Our task is to find, among 12 sheets that contain selenium, a crystal whose band gap is 1.195 eV, within 0.050 eV. Each candidate is calculated in turn with rev-vdW-DF2, using Quantum ESPRESSO. Below is the mean nearest-neighbour distance of each candidate, taken from earlier calculations.

| candidate | form | mean nearest-neighbour distance (Å) |
|---|---|---|
| MoSe2 | parallel, Se over a hollow | 2.532 |
| CaSnTeSe2 | single layer | 2.837 |
| SnSeS | turned 180°, Se over Se | 2.647 |
| ZrHfTe2Se2 | 2 layers | 2.749 |
| SnPbTeSe2 | single layer | 2.843 |
| Mo4Se5S3 | single layer | 2.459 |
| ZrSe2 | 2 layers | 2.695 |
| Pb4Te2SeS | single layer | 2.932 |
| GeSe | parallel, Ge over Ge | 2.552 |
| ScAlSe3 | single layer | 2.463 |
| GaSe | parallel, Se over Ga | 2.467 |
| VSe2 | single layer | 2.472 |

Among sheets that contain selenium, a larger mean nearest-neighbour distance has mostly gone together with a smaller band gap in earlier results, and this guides our choice.

First we calculate SnSeS and find 0.797 eV.

The value lies below the target. Moving to a smaller mean nearest-neighbour distance, we calculate MoSe2, whose mean nearest-neighbour distance is 2.532 Å, and get 1.230 eV.

That is close enough to the target of 1.195 eV, so this crystal is our answer.